The question is at which biaxial strain in the (0001) plane the maximum zone-centre phonon frequency without LO shift of NbB2 (P6/mmm) reaches 842.15 cm⁻¹, within 7.00 cm⁻¹. I answer it with PET-OMAD-S calculations in UPET 0.3.1. My calculations are restricted to the settings -2.4, -1.2, 0, +1.2 and +2.4 %, so I cannot evaluate any value in between.

I start at 0 %. The result is 763.63 cm⁻¹. Too low so far. Since a single point does not tell me the direction, I run at -1.2 % as well and obtain 800.56 cm⁻¹. The linear estimate from the last two runs is about -2.6 %. The closest setting is -2.4 %. It gives 843.92 cm⁻¹. With this the target is met, and I close the search after three runs.